This section seeks the pressure that brings the volume per atom of Zn4PbSe5 (I4/mmm) to 21.26 Å³ within 0.07 Å³, using a series of MACE-MPA-0 calculations in MACE. The set of settings at which calculations were possible is limited to 0, 1.5, 3 and 4.5 GPa.

The starting point is 0 GPa, for which the calculation returns 21.80 Å³.

The search has so far produced a value that is too high. As pressure lowers the volume per atom, the next run is made at 3 GPa, which returns 20.80 Å³.

On a linear estimate from the last two points, the target should be reached at roughly 1.6 GPa. At 1.5 GPa, the nearest setting available, the calculation gives 21.26 Å³.

This value meets the target of 21.26 Å³ within the tolerance, so no further runs are required.